Using LAMMPS 22 Jul 2025 with Stillinger-Weber, we locate the biaxial strain in the (001) plane at which ZnCd4Te5 (Cm) reaches a mean nearest-neighbour distance of 2.7359 Å to within 0.0009 Å. The available settings are limited to -1.5, -1, -0.5 and 0 %.

We start at -1.5 % and obtain 2.7231 Å.
So far the result is too low. From physics, stretching a crystal usually moves its atoms apart. This points to -0.5 %, and the run gives 2.7354 Å.
This value is within the tolerance, which ends the search.